# Determination of the pressure that yields a prescribed minimum direct gap in Hf2SiGeO8 (I-4)

The pressure at which the minimum direct gap of Hf2SiGeO8 (I-4) reaches 7.94 eV, within 0.02 eV, is sought here by calculations with GLLB-SC in GPAW 26.7.0. Prior to these calculations, the structures were relaxed with PBEsol. The settings considered here are restricted to 0, 3, 6 and 12 GPa.

The first run, at 0 GPa, yields 7.56 eV. The first calculation used the setting at one end of the range and gave a value below the target. The search was accordingly restricted to the remaining side, where 6 GPa yielded 7.79 eV.

From a straight line through the two most recent results, the target is expected at about 9.9 GPa. The run is made at 12 GPa, the nearest available setting, and gives 7.93 eV. The result is therefore sufficiently close to the target of 7.94 eV, and no further runs were needed.